It was to be found which of 8 crystals of space group R3m that contain bromine reaches an elastic constant C12 of 45 GPa, within 2 GPa. For this, the candidates were calculated one at a time with LDA, using SIESTA 5.4.2. The table below gives the mean nearest-neighbour distance for each candidate, as obtained in earlier calculations.

```json
[
  {"candidate": "Zn2SbBr", "mean nearest-neighbour distance (Å)": 2.5743},
  {"candidate": "Hf2BrN2Cl", "mean nearest-neighbour distance (Å)": 2.3142},
  {"candidate": "Zn2PBr", "mean nearest-neighbour distance (Å)": 2.3380},
  {"candidate": "Mg2PBr", "mean nearest-neighbour distance (Å)": 2.4896},
  {"candidate": "Zn2BiBr", "mean nearest-neighbour distance (Å)": 2.6388},
  {"candidate": "Zr2BrN2Cl", "mean nearest-neighbour distance (Å)": 2.3405},
  {"candidate": "Mg2AsBr", "mean nearest-neighbour distance (Å)": 2.5551},
  {"candidate": "Zn2AsBr", "mean nearest-neighbour distance (Å)": 2.4173}
]
```

For crystals of space group R3m that contain bromine, a larger mean nearest-neighbour distance has been found in earlier results to go mostly with a lower elastic constant C12. The choice was guided by this.

For Hf2BrN2Cl, the first candidate, the elastic constant C12 came out as 95 GPa.

The result exceeded the target, and Zn2SbBr, whose mean nearest-neighbour distance was 2.5743 Å, was chosen for its larger mean nearest-neighbour distance. It gave 50 GPa.

A straight line through the last two results puts the target at a mean nearest-neighbour distance of about 2.6032 Å. Of the candidates left, Zn2BiBr comes nearest (2.6388 Å), and it gave 45 GPa.

This agrees with the target of 45 GPa within the tolerance, and the search was concluded with this crystal. In total, three runs were made.